### Search over biaxial strain in the (0001) plane for the wanted mean nearest-neighbour distance of Ca7La (P-6m2)

For Ca7La (P-6m2), we are looking for the biaxial strain in the (0001) plane that gives a mean nearest-neighbour distance of 3.79 Å within 0.01 Å. Each run is a SevenNet-0 calculation in SevenNet 0.13.0. Runs are only possible at -3, -2, -1 and 0 %.

We started at -3 % and got 3.76 Å.

Our current value is too low, and stretching a crystal usually moves its atoms apart. That tells us which side to search, so the next setting was -2 %, giving 3.79 Å.

With that inside the tolerance, we can stop. The search used two runs altogether.